Finding the pressure that gives H5SeC9ClO (P-1) the band gap we want

So, for H5SeC9ClO (P-1): which pressure brings its band gap to 1.12 eV, to within 0.01 eV? We'll work it out with LDA, using CP2K 2026.2. The structures themselves were relaxed beforehand with r2SCAN+D3(BJ). We can only run it at 0, 1, 2 and 4 GPa, so those are the settings to pick from.

The first run, at 1 GPa, gives 1.05 eV. The value is below the target, but one run doesn't tell us which way to move. At 4 GPa we get 0.93 eV.

From a straight line through the last two runs, the target should be around −0.8 GPa. We run at 0 GPa, the nearest available setting, and get 1.12 eV. We can stop here. At 0 GPa the value is 1.12 eV, which meets the target of 1.12 eV, after three runs.